A search over pressure for a chosen lattice parameter b of P4SeS5 (Cm)

For P4SeS5 (Cm), the question was at which pressure its lattice parameter b would equal 3.409 Å, to within 0.001 Å. Runs with PBE+D3(BJ) in the unnamed plane-wave code were made to answer it. The calculations were restricted to the settings 0, 0.5, 1 and 2 GPa, and no other values were accessible.

A first run was made at 0.5 GPa and gave 3.413 Å. The result up to this point had been too high. As pressure usually shortens the lattice parameters, 1 GPa lay on the side that should correct this, and it gave 3.409 Å. That value was close enough to 3.409 Å, and no further runs were made. In total the search took two runs.